At which thickness of a film with (11-20) faces does the surface energy of B3SbP2 (P3m1) come to 1.189 J/m², to within 0.004 J/m²? Calculations with PBE in Quantum ESPRESSO 7.5 are used to find out. Runs are limited to 5.1, 6.8, 8.5 and 10.2 Å.

The first run, at 6.8 Å, gives 1.198 J/m². The result exceeds the target. A second run at 8.5 Å, needed to establish the direction, yields 1.187 J/m². This meets the target of 1.189 J/m² within the tolerance, and the search stops here.